We search 13 crystals of space group P3m1 that contain tellurium for a volume per atom of 31.9 Å³ within 0.3 Å³, running r2SCAN in GPAW on one candidate after another.

We have the mean atomic mass for all candidates in advance, as listed here.

```
candidate	mean atomic mass (u)
ZnHgTeSe	118.14
ZnTe	96.49
HgZnTe2	130.29
Zn5SnTeSe5	80.67
Sn3TeSeS	99.13
MgHg2Te2Se	126.61
ScCuTe2	90.93
Pb2TeSe	155.24
Zn4TeSeS2	66.53
ZnBeCdTe3	94.93
Cd2TeSe	107.85
Zn3HgTe2S2	89.51
CdSn2Te2Se	114.00
```

Earlier results for crystals of space group P3m1 that contain tellurium show that a higher mean atomic mass mostly goes with a larger volume per atom. This guides the choice of the next candidate.

The search begins with ZnHgTeSe. Its volume per atom comes out at 28.9 Å³. Below target. Next comes HgZnTe2, with a higher mean atomic mass (130.29 u), and the result is 31.8 Å³. This crystal fits the target of 31.9 Å³, and the search stops here.